A target effective electron mass among crystals that contain oxygen

One of 11 crystals that contain oxygen is to be found whose effective electron mass is 0.702 mₑ, to within 0.030 mₑ. PBE calculations in VASP 6.6.1 treat one candidate at a time. Known band gaps of the candidates, from earlier calculations:

\begin{tabular}{lr}
\hline
candidate & band gap (eV) \\
\hline
Mg2AlGaIn2O8 (Pm) & 2.16 \\
BeCd2O3 (Imm2) & 0.49 \\
GeSnO4 (Pnc2) & 1.01 \\
TaCrO4 (Cmcm) & 1.27 \\
Ba2Ti2SO5 (Pmm2) & 1.29 \\
Hf2GeO6 (P-3m1) & 1.93 \\
Si3SnO8 (P3m1) & 3.06 \\
Zn3GeO4 (P3m1) & 0.59 \\
KAgO (I4/mmm) & 1.48 \\
HfSi3O8 (C2/m) & 3.42 \\
WPb2O5 (Pnma) & 1.71 \\
\hline
\end{tabular}

Since earlier results for crystals that contain oxygen mostly pair a larger band gap with a larger effective electron mass, the search is guided by the band gap. For TaCrO4, the first candidate, the effective electron mass is 0.881 mₑ. Since the value is too high, the next candidate has a smaller band gap: BeCd2O3, with 0.49 eV. Result: 0.152 mₑ. By a straight line through the last two points, the target lies near a band gap of 1.08 eV. GeSnO4, with 1.01 eV, comes closest and gives 0.163 mₑ. All three runs are done, and none gives the wanted crystal. By the search rule and the results, its band gap should be between 1.01 eV and 1.27 eV, but no untried candidate falls there. The closest result was 0.881 mₑ, for TaCrO4.